# Adjustment of strain along [0001] under uniaxial stress to set the uniaxial stress of Al3GaO6 (R-3)

At what strain along [0001] under uniaxial stress does the uniaxial stress of Al3GaO6 (R-3) equal 3.873 GPa to within 0.700 GPa? This is determined by CHGNet 0.3.0 calculations in the chgnet package. Calculations are available only at the following settings: -3, -1.5, +1.5 and +3 %.

Run 1: at -1.5 %, result -4.191 GPa.

It is known that more stretching needs more tensile stress. With the present value too low, the next run uses +1.5 % and gives 3.435 GPa.

The deviation from 3.873 GPa is within the tolerance. The search is complete after two runs.